Among 11 crystals that contain barium, the search looks for an electronic permittivity of 8.70, allowing 0.20. Each candidate is calculated separately with PBEsol in VASP. From earlier calculations, the band gap is known for each candidate. The values are:

| candidate | structure | band gap (eV) |
|---|---|---|
| BaNaCeAsO6 | F-43m | 1.745 |
| Ba2ScTaO6 | Fm-3m | 3.018 |
| BaSbClO2 | Cmcm | 2.893 |
| BaTi2PbO6 | Fm-3m | 1.832 |
| Ba2SiO4 | I4/mmm | 2.934 |
| BaCaMgTeO6 | F-43m | 2.395 |
| BaMg2P2 | P-3m1 | 1.094 |
| BaCaC2O6 | R-3m | 4.175 |
| BaSr3F8 | Pm-3m | 6.543 |
| Ba2SrTeO6 | R-3 | 3.401 |
| BaNaHfNbO6 | F-43m | 2.444 |

Previous results on crystals that contain barium indicate that the electronic permittivity is mostly lower when the band gap is larger. This trend directs the search. The first candidate is BaCaC2O6. Its electronic permittivity comes out as 2.85. Too low. A crystal with a smaller band gap is chosen, BaMg2P2 (1.094 eV), and gives 8.60. This matches 8.70 within the tolerance. The search ends here.